### Finding the biaxial strain in the (0001) plane that gives Zn6SeS5 (P3m1) a chosen density

This section looks for the biaxial strain in the (0001) plane at which the density of Zn6SeS5 (P3m1) comes to 4.623 g/cm³ (to within 0.009 g/cm³). The calculations use PBEsol in Quantum ESPRESSO. Runs are possible at -3, -2, -1 and 0 % and at no other settings.

The first run, at 0 %, gives 4.445 g/cm³.

The current value is too low. It is known that stretching a crystal usually lowers its density, so the appropriate next step is -2 %, for which the value is 4.565 g/cm³.

From the last two runs, a linear estimate places the target near -3.0 %. The run at -3 %, the nearest available, yields 4.628 g/cm³.

The result falls within the tolerance, so no further runs are needed. In all, three runs were made.